## Adjusting pressure in SiGe (Cm) until the volume per atom matches the target

I want to find the pressure at which the volume per atom of SiGe (Cm) reaches 21.82 Å³, within 0.06 Å³, using PET-MAD-S 1.6 calculations in UPET. I can only run the calculations at 0, 1, 2 and 3 GPa.

I started at 3 GPa and got 21.45 Å³. The current value is too low, and pressure lowers the volume per atom. That points me to 2 GPa, which came out at 21.71 Å³. Closer, but not there yet. Going further in the same direction, 0 GPa gives 22.29 Å³. The results at 0 GPa and 2 GPa bracket the target. I ran 1 GPa between them and got 21.99 Å³. I have to stop without a match. The target of 21.82 Å³ falls between the results for 1 GPa and 2 GPa, and no setting lies between those two. Neither result is close enough. 2 GPa comes nearest, at 21.71 Å³. Interpolating linearly, the target would be reached at about 1.6 GPa.